Which of 14 crystals of space group R-3m has a volume per atom of 25.48 Å³, within 0.70 Å³? The volume per atom is calculated with rev-vdW-DF2 in CP2K 2026.2, one candidate at a time.

The following table gives the known mean atomic mass of every candidate.

| candidate | mean atomic mass (u) |
|---|---|
| Sn2SeS | 87.11 |
| Ti2Si | 41.27 |
| Hf2Si | 128.35 |
| Sc2Te2Se | 84.82 |
| SrCN2 | 31.91 |
| Al2CS | 24.51 |
| CdCN2 | 38.11 |
| ZrBr | 85.56 |
| Bi8Se9 | 140.15 |
| Bi8Te9 | 165.90 |
| In3BN4 | 51.41 |
| SiGe | 50.36 |
| Sr2BrN | 67.29 |
| Zr2Si | 70.18 |

Earlier results show a trend for crystals of space group R-3m. Those whose mean atomic mass is higher mostly have a larger volume per atom, and this guides the selection.

The search begins with Al2CS, which gives 12.15 Å³.

The result falls short of the target. Moving to a higher mean atomic mass, we take ZrBr (85.56 u), which gives 25.19 Å³.

This is the crystal the search was looking for.